Goal: among 11 films that contain oxygen, find one with an ionisation energy of 8.572 eV, within 0.100 eV. Ionisation energy is calculated one candidate at a time with LDA in VASP. Before this step, each structure was relaxed with PBEsol.

For each candidate, band gap is already known from earlier calculations:

| candidate | crystal structure | film | band gap (eV) |
|---|---|---|---|
| Ti3Zn2O8(0001) | R-3m | 4.7 Å | 2.5 |
| GeSnO4(010) | Cmmm | 9.8 Å | 0.9 |
| SiGeO4(110) | C222_1 | 15.0 Å | 3.9 |
| HfSnO4(100) | Cmmm | 13.6 Å | 1.4 |
| MgSnO2(010) | P2_1/m | 5.3 Å | 1.4 |
| LaAgSO(100) | P4/nmm | 8.1 Å | 1.2 |
| CdO(10-10) | wurtzite | 15.7 Å | 0.2 |
| Mg3ZnO4(110) | P4/mmm | 10.6 Å | 2.5 |
| CdSnO3(0001) | R-3 | 20.0 Å | 1.4 |
| ZrTiO4(100) | C2/m | 6.1 Å | 3.5 |
| Ti3SeO5(001) | – | 14 Å, Se at the surface | 1.5 |

The choice follows a trend seen before in films that contain oxygen. A larger band gap there mostly means a higher ionisation energy.

Starting point ZrTiO4(100), result 7.941 eV. This lies below the target. A crystal with a larger band gap is tried next: SiGeO4(110), at 3.9 eV. The result is 8.601 eV. The result is close enough to 8.572 eV, so this crystal is the one. Search finished.